From 10 single layers that contain selenium, a crystal with an ionisation energy of 5.4 eV, within 0.1 eV, was sought. Each candidate was calculated individually with PBE0@PBE in GPAW. These calculations were performed on structures previously relaxed with PBEsol.

Earlier calculations had given the band gap of every candidate. These values are collected in the following table.

\begin{tabular}{lr}
\hline
candidate & band gap (eV) \\
\hline
Al4Ga2Se5S & 3.6 \\
Pb2TeSe & 1.9 \\
GaIn5Te5Se & 2.5 \\
PtSnSe4 & 2.2 \\
GaIn5Te4Se2 & 2.9 \\
Pb4TeSe3 & 2.0 \\
BiSbTeSe2 & 1.9 \\
HfSe2 & 1.9 \\
SnSe & 2.2 \\
Sb2Te2Se & 1.5 \\
\hline
\end{tabular}

For single layers that contain selenium, previous results indicated that a larger band gap was mostly accompanied by a higher ionisation energy. This trend was used to choose the next candidate.

A first calculation for PtSnSe4 yielded an ionisation energy of 6.3 eV. Since the value exceeded the target, the next candidate had a smaller band gap. This was Sb2Te2Se (1.5 eV), which gave 5.3 eV. With this result, the crystal that was looked for had been found.